Among 15 crystals that contain tin, a crystal with a volume per atom of 12.26 Å³ within 0.40 Å³ is sought. The candidates are calculated one after another with PBEsol in the unnamed plane-wave code.

Known values of the mean atomic mass for the candidates are collected in the following table.

```json
[
  {"candidate": "Ba2ZrSnO6", "structure": "Fm-3m", "mean atomic mass (u)": 58.1},
  {"candidate": "CuSn2", "structure": "fluorite", "mean atomic mass (u)": 100.3},
  {"candidate": "Si4SnC5", "structure": "P3m1", "mean atomic mass (u)": 29.1},
  {"candidate": "InAu2Sn", "structure": "P-3m1", "mean atomic mass (u)": 156.9},
  {"candidate": "Au5Sn", "structure": "R32", "mean atomic mass (u)": 183.9},
  {"candidate": "PdSn2", "structure": "fluorite", "mean atomic mass (u)": 114.6},
  {"candidate": "SnO2", "structure": "P4_2/nmc", "mean atomic mass (u)": 50.2},
  {"candidate": "SnO2", "structure": "fluorite", "mean atomic mass (u)": 50.2},
  {"candidate": "Nb8Sn", "structure": "I4/mmm", "mean atomic mass (u)": 95.8},
  {"candidate": "Hf3SnO8", "structure": "I-42m", "mean atomic mass (u)": 65.2},
  {"candidate": "SnPb3", "structure": "I-42d", "mean atomic mass (u)": 185.1},
  {"candidate": "ZrSnO4", "structure": "Pmma", "mean atomic mass (u)": 45.7},
  {"candidate": "CeSnO4", "structure": "P4/mmm", "mean atomic mass (u)": 53.8},
  {"candidate": "Zr3SnO8", "structure": "I-42m", "mean atomic mass (u)": 43.4},
  {"candidate": "SiGe2Sn3N8", "structure": "Cm", "mean atomic mass (u)": 45.8}
]
```

In earlier results for crystals that contain tin, crystals with a higher mean atomic mass were mostly found to have a larger volume per atom, and this was taken into account in choosing the next candidate.

1. A value of 14.28 Å³ is found for the first candidate, Ba2ZrSnO6.
2. To lower the result, a crystal with a lower mean atomic mass is selected: Zr3SnO8 (43.4 u). Its calculation yields 11.25 Å³.
3. The result lies below the target. Accordingly, CeSnO4, whose mean atomic mass of 53.8 u is higher, is calculated next and gives 12.18 Å³.

The target of 12.26 Å³ is reached within the tolerance, and the search was completed after three runs with this crystal.